Selecting among crystals of space group P-4m2 that contain carbon by elastic constant C44

Among 11 crystals of space group P-4m2 that contain carbon, one is sought whose elastic constant C44 is 65 GPa, within 3 GPa. Each candidate is calculated in turn, using PET-MAD-S 1.6 in UPET.

The table below lists the mean nearest-neighbour distance of each candidate. These values come from earlier calculations.

| candidate | mean nearest-neighbour distance (Å) |
|---|---|
| SiGeC6 | 1.70 |
| WSiC2 | 1.93 |
| GeSn2C | 2.35 |
| HfSnC2 | 2.18 |
| Pb3C | 2.56 |
| TiSiC2 | 1.94 |
| Si3C | 2.05 |
| TiVC2 | 1.98 |
| MoSiC2 | 1.93 |
| Ca3Hf3Si2C2 | 2.44 |
| Ca3Hf3Ge2C2 | 2.45 |

For crystals of space group P-4m2 that contain carbon, a larger mean nearest-neighbour distance mostly goes with a lower elastic constant C44. The search uses this as a guide.

1. Ca3Hf3Ge2C2 is the first candidate. Its elastic constant C44 is 51 GPa.
2. This is too low. So the next candidate should have a smaller mean nearest-neighbour distance. It is Ca3Hf3Si2C2, with a mean nearest-neighbour distance of 2.44 Å. It gives 54 GPa.
3. The result is too low. The next candidate is GeSn2C, with a smaller mean nearest-neighbour distance of 2.35 Å. It gives 45 GPa.
4. This is further from the target than before, although the rule of thumb said otherwise. The case of GeSn2C shows that the mean nearest-neighbour distance is not all that counts. The search goes on. A value that is too low calls for a smaller mean nearest-neighbour distance, so HfSnC2, whose mean nearest-neighbour distance is 2.18 Å, is calculated next, giving 63 GPa.

This is the crystal that was looked for. The search ends here.